# Setting the volume per atom of SiC (R3m) by means of the strain along [11-20] under uniaxial stress

This section determines the strain along [11-20] under uniaxial stress at which SiC (R3m) has a volume per atom of 9.746 Å³, to within 0.009 Å³, using Tersoff calculations in LAMMPS. I could run the calculations only at the following settings: -1.6, -0.8, 0, +0.8 and +1.6 %.

A first run at +0.8 % resulted in 9.848 Å³. The last result was too high, and because stretching a crystal usually gives it more volume, the following run used 0 %. It returned 9.797 Å³. According to a linear estimate, the target lies at about -0.80 %. The run at -0.8 %, as close to this as the settings allow, gave 9.747 Å³. Since this value lies within the tolerance, no further runs were needed, and the search took three runs in total.